**Which of the crystals that contain sulfur has the wanted minimum direct gap**

The target is a minimum direct gap of 2.16 eV, within 0.09 eV. There are 9 crystals that contain sulfur to choose from. Each is calculated in turn with PBE+D3(BJ) in CP2K 2026.2. These calculations start from structures relaxed with a different method, PBEsol.

The following table lists the candidates with their mean atomic mass, known beforehand.

```
candidate  structure  mean atomic mass (u)
Zn3HgS4         P3m1                 65.62
Mg2SeS          R-3m                 39.91
Cs4Au6S5        P31m                124.92
CdZnS2           R3m                 60.48
MgCd3S4         Cmmm                 61.22
Zn5Te2S3          C2                 67.83
MgZn3CdS5        R3m                 49.32
MgS        rock salt                 28.18
CdHgS2          P3m1                 94.28
```

Among crystals that contain sulfur, a higher mean atomic mass mostly goes with a smaller minimum direct gap. This follows from earlier results and guides the search.

The first candidate is Mg2SeS. Its minimum direct gap comes out at 2.51 eV.

Too high. A crystal with a higher mean atomic mass is next. CdZnS2 has 60.48 u and gives 1.38 eV.

By a linear estimate, the target needs a mean atomic mass of about 46.28 u. Among the remaining crystals, MgZn3CdS5 is closest at 49.32 u. Its result is 1.71 eV.

This search closes without a result. The target is 2.16 eV. The results so far place the wanted mean atomic mass between 39.91 u and 49.32 u. No untried candidate has a value there. The best result was 2.51 eV, for Mg2SeS.